The search covers 9 crystals that contain chlorine, with the goal of a volume per atom of 28.695 Å³ within 0.500 Å³. One candidate at a time is calculated with rev-vdW-DF2, run in VASP. The mean atomic mass is already known for each candidate and is listed in the following table.

```
candidate     structure  mean atomic mass (u)
MoCl3              C2/m                  50.6
CuPb2Cl2O2       I4/mmm                  83.0
YbGeBiCl            R3m                 122.5
BiSeCl           P6_3mc                 107.8
FeCl3              P312                  40.5
NiCl2          fluorite                  43.2
Sr3Co2Se5Cl2     I4/mmm                  70.5
Cr3AlCl4O4         Amm2                  32.4
FeClO              P2/c                  35.8
```

The search is guided by a trend seen in earlier results for crystals that contain chlorine, where a higher mean atomic mass mostly comes with a larger volume per atom.

1. The search starts with FeClO. Its calculated volume per atom is 15.926 Å³.
2. The result lies below the target, so the next choice is YbGeBiCl, with a higher mean atomic mass of 122.5 u. This gives 28.727 Å³.

The result falls within the tolerance, so this crystal is the one sought, found after two runs.